The aim is to find the thickness of a hydrogen-capped film with (001) faces at which Si (diamond) has a minimum direct gap of 1.865 eV, to within 0.050 eV. The runs use HSE06@PBE in GPAW. All structures had been relaxed with PBE before these calculations. Only a fixed set of settings can be run here: 5.5, 8.2, 10.9 and 13.7 Å.

At 8.2 Å, the result is 2.164 eV. The value is above the target. To see which way the setting acts, we try 10.9 Å and get 1.837 eV. That is within the tolerance, so the search stops here.